For LaLuAl2O6 (P4/mmm), the volume per atom is to be brought to 9.760 Å³, within 0.030 Å³, by varying the pressure. Calculations with PBEsol in VASP 6.6.1 supply the values. The accessible settings are limited to 0, 3, 6 and 12 GPa.

The first run, at 0 GPa, gives 10.252 Å³. It is established that pressure lowers the volume per atom. With the value so far too high, the search continues at 3 GPa. The result is 10.114 Å³. A straight line through the last two runs reaches the target at about 10.7 GPa. The nearest available setting is 12 GPa, which gives 9.748 Å³. This meets the tolerance. The search is complete.